Question: which of 9 crystals of space group Imm2 reaches an effective electron mass of 0.413 mₑ, within 0.010 mₑ? Candidates are taken one by one and calculated with r2SCAN in VASP 6.6.1.

From previous calculations, the minimum direct gaps of the candidates are:

```
candidate    minimum direct gap (eV)
SnPb2Te2Se                       0.4
Ba3In2Se3O3                      0.8
ScAlInN3                         2.5
AlIn2Sb3                         0.6
CsRbSiI5Br                       0.6
Hf2Al3C2N3                       0.5
YScGaN3                          2.0
Hg2SiH2O5                        1.5
AlGa4As5                         1.2
```

Earlier results for crystals of space group Imm2 show that those with a larger minimum direct gap mostly have a larger effective electron mass. This guides the choice of the next candidate.

The first candidate is CsRbSiI5Br, with an effective electron mass of 0.332 mₑ. The value falls short, so the next choice is Ba3In2Se3O3, with a larger minimum direct gap of 0.8 eV. It comes out at 0.410 mₑ. Since this lies within the tolerance, the search ends with this crystal.